A volume per atom to order: choosing from crystals of three elements

Using LDA in SIESTA 5.4.2, I searched 10 crystals of three elements for a volume per atom of 18.822 Å³, within 0.500 Å³, one calculation at a time. Each candidate's mean atomic mass was available before the search:

| candidate | mean atomic mass (u) |
|---|---|
| MnBe2Co (Heusler) | 33 |
| AlGaO3 (Cm) | 29 |
| CaMgS2 (P4/mmm) | 32 |
| ZrPtSe4 (C2/m) | 100 |
| LiGaS2 (P3m1) | 35 |
| LiZnN (P4/nmm) | 29 |
| Al4CuIr (Pmmn) | 61 |
| VInO4 (Cmmm) | 38 |
| NaBiO2 (P6_3/mmc) | 66 |
| TaSbSe4 (Cm) | 103 |

Among crystals of three elements, earlier results suggest that a higher mean atomic mass mostly goes with a larger volume per atom. That gave me a way to choose.

I started with TaSbSe4, which gives 23.727 Å³. Since the value is too high, I chose NaBiO2, with a mean atomic mass of 66 u, which is lower. The result is 18.527 Å³. That value is what I was looking for, so the search ends with this crystal.